I looked for the pressure that brings the volume per atom of BaTi2PbO6 (Amm2) to 12.9 Å³, within 0.1 Å³, using PET-OMat-S in UPET. The calculations can only be done at 0, 3, 6 and 9 GPa. Any answer has to come from that set.

I started at 6 GPa and got 12.6 Å³.

As the value is too low and pressure lowers the volume per atom, the search shifts to 3 GPa. That run gave 12.9 Å³. This one is inside the tolerance, which ends the search.